Using PET-OMAD-S in UPET, we search for the strain along [11-20] under uniaxial stress that gives BaPbS2 (R-3m) a mean nearest-neighbour distance of 3.0315 Å, within 0.0010 Å. At settings other than -3, -2, -1 and 0 %, no runs could be done.

At 0 %, the first calculation gives 3.0447 Å.

Up to this point the value was too high. It is known that stretching a crystal usually moves its atoms apart, so the search moved to -2 % and obtained 3.0315 Å.

The difference from the target is within the tolerance, and the search was complete after two runs.